### Finding the strain along [1-100] under uniaxial stress that gives Bi (R-3m) the wanted volume per atom

Using the unnamed code with HSE06, I searched for the strain along [1-100] under uniaxial stress at which the volume per atom of Bi (R-3m) comes to 36.048 Å³, within 0.020 Å³. For this check, the available settings are -1.5, 0, +1.5 and +3 %, so the answer has to come from one of those.

The first calculation, at 0 %, gives 36.006 Å³.

The value so far is too low. Since stretching a crystal usually gives it more volume, the next run goes to +3 %, which gives 36.232 Å³.

Since the target falls between 0 % and +3 %, I tried +1.5 % in between and got 36.115 Å³.

No setting hits the target. 0 % and +1.5 % are neighbours and their results bracket 36.048 Å³, yet both fall outside the tolerance. Best of the two is 0 % at 36.006 Å³. Interpolating linearly, the target would be reached near +0.6 %.